## Finding the pressure that gives RbLaO2 (R-3m) a target band gap

This page tracks a search for the pressure that brings the band gap of RbLaO2 (R-3m) to 2.850 eV within 0.010 eV, with each run done in CP2K at the LDA level. The calculations can only be carried out at 0, 2.5, 5 and 7.5 GPa, so the answer has to come from among these settings.

At 5 GPa, the first calculation yields 2.934 eV.
That is above the target. To see which way the value moves, we also ran at 7.5 GPa and obtained 2.845 eV.
This meets the tolerance, and the search is finished.